A band gap of 0.82 eV, within 0.05 eV, is wanted from one of 10 crystals that contain cadmium. Calculations with SCAN in VASP test the candidates one after another. The structures were relaxed beforehand with r2SCAN.

The table gives the known mean atomic mass of each candidate.

| candidate | structure | mean atomic mass (u) |
|---|---|---|
| Cd5TeSe2S2 | I-4m2 | 91.2 |
| Zn3Cd2Te4Se | R3m | 101.0 |
| CaCd2C3N6 | C2/m | 32.1 |
| Cd2SeS | I2_12_12_1 | 84.0 |
| Cd2HgS3 | P3m1 | 86.9 |
| K4CdAsP | R3m | 53.5 |
| CdAu2GeSe4 | Amm2 | 111.9 |
| CdAg3 | Cu3Au type | 109.0 |
| Cd3As2 | Pn-3m | 97.4 |
| CdPb4Te4S | R3m | 148.4 |

Among crystals that contain cadmium, those with a higher mean atomic mass mostly have a smaller band gap, according to earlier results. The search follows this. The first calculation, for CaCd2C3N6, gives a band gap of 2.96 eV. Since the value is too high, the next candidate has a higher mean atomic mass. That is CdAu2GeSe4, with 111.9 u. Its result is 0.00 eV. A straight line through the last two results puts the target at a mean atomic mass of about 89.8 u. The closest remaining candidate is Cd5TeSe2S2, at 91.2 u. It gives 0.80 eV. So this crystal is the one. The search took three runs.